### Searching among crystals of the Cu3Au type for a chosen maximum zone-centre phonon frequency without LO shift

There are 13 crystals of the Cu3Au type to choose from, and the target is a maximum zone-centre phonon frequency without LO shift of 319.94 cm⁻¹, within 5.00 cm⁻¹. Each candidate gets its own r2SCAN calculation in the unnamed plane-wave code.

The mean atomic mass of every candidate is already known and is listed below.

```
candidate  mean atomic mass (u)
YGa3                         75
AlMo3                        79
LiGa3                        54
NbRh3                       100
PtRu3                       125
TiGa3                        64
Pt3Sn                       176
MnPt3                       160
ScGa3                        64
FePt3                       160
VRh3                         90
TaRh3                       122
TiPd3                        92
```

Previous results offer a hint for crystals of the Cu3Au type: where the mean atomic mass is higher, the maximum zone-centre phonon frequency without LO shift is mostly lower.

A calculation for FePt3 opens the search and yields 186.62 cm⁻¹.

Since the value is below the target, LiGa3 follows, its mean atomic mass of 54 u being lower. It returns 317.05 cm⁻¹.

This crystal fits, and the search ends here.